We want the share of Ir replaced by Ru that brings the linear thermal expansion coefficient at 300 K of Ir (fcc) to 7.5 ×10⁻⁶/K, to within 0.1 ×10⁻⁶/K. Calculations with PBEsol in VASP are used to find it. Only the settings 0, 25, 50, 75 and 100 % can be used for runs.

The first run, at 50 %, gives 6.5 ×10⁻⁶/K. Since the result is too low and a single point says nothing about the direction, we add a run at 75 %, which gives 6.9 ×10⁻⁶/K.

The last step went the right way but not far enough, so the next run is at 100 %, further on. It gives 7.6 ×10⁻⁶/K. Since this is close enough to 7.5 ×10⁻⁶/K, within the tolerance, no further runs are needed. The search took three runs in total.